Task: among 9 crystals that contain iron, find one with a net spin moment per atom of 0.771 μB, within 0.050 μB. I compute one candidate at a time, using r2SCAN in GPAW. The structures were relaxed beforehand with PBE.

The density of states near the Fermi level of every candidate is already known from earlier calculations. I list them here.

| candidate | DOS within 0.2 eV of the Fermi level (states/eV per atom) |
|---|---|
| RbScFeN2 (P-4m2) | 0.40 |
| Fe2As (P4/nmm) | 0.66 |
| MnFeCo2 (Cmm2) | 0.69 |
| FeNi (R-3m) | 0.91 |
| FeSe (wurtzite) | 0.90 |
| FeGe (P2_13) | 0.76 |
| ZrFe2 (cubic Laves) | 0.55 |
| Ga2Fe (P4/mmm) | 0.29 |
| TiFeP (half-Heusler) | 0.43 |

My choice follows earlier results for crystals that contain iron, in which the net spin moment per atom is mostly larger where the density of states near the Fermi level is higher.

Fe2As comes first. It gives 1.722 μB.

The result is above the target, so the next pick has a lower density of states near the Fermi level. That is RbScFeN2, with 0.40 states/eV per atom, and it gives 0.783 μB.

This crystal meets the target. Done after two runs.